**Finding the biaxial strain in the (001) plane that gives MgBe3Ge4P8 (C2) the wanted volume per atom**

At which biaxial strain in the (001) plane does the volume per atom of MgBe3Ge4P8 (C2) come to 17.81 Å³, within 0.03 Å³? We answer this with calculations using PBEsol in VASP. The settings available for the runs were -2.25, -1.5, -0.75 and 0 %, and no others.

Our first run is at 0 %, and it comes out at 18.40 Å³. The value so far is too high. Since stretching a crystal usually gives it more volume, the next setting should lie on the side that corrects this, so we try −1.5 %, which gives 18.02 Å³.

A linear estimate from the last two runs puts the target near −2.33 %, so we run at −2.25 %, the closest setting available, and get 17.83 Å³. The result is within the tolerance, so the search is complete after three runs in total.